**Screening crystals of space group P3m1 that contain carbon for a target formation energy**

We search 10 crystals of space group P3m1 that contain carbon for one with a formation energy of 0.44 eV/atom within 0.04 eV/atom, calculating formation energy with PBEsol in the unnamed code for one candidate at a time.

Earlier calculations give the volume per atom of each candidate:

```
candidate,volume per atom (Å³)
HfTaC,14.6
HfWMoC3,10.8
NbMo2CN2,10.3
Si5Ge2PbC4,15.0
HfWC,13.8
TiTaC,13.1
Nb3VCN3,10.3
V3WSi2C2,11.5
VWCN,9.4
Si3Sn2C3,17.0
```

Previous results for crystals of space group P3m1 that contain carbon establish a tendency for the formation energy to be higher where the volume per atom is larger. The search makes use of this.

The first candidate, HfTaC, gives a formation energy of -0.64 eV/atom.

The result is too low. Next is a crystal with a larger volume per atom: Si3Sn2C3, with 17.0 Å³. It gives 1.17 eV/atom.

Since the result is too high, the next candidate has a smaller volume per atom. Si5Ge2PbC4, with 15.0 Å³, gives 0.42 eV/atom.

This crystal is therefore identified as the one sought, and no further candidates are examined.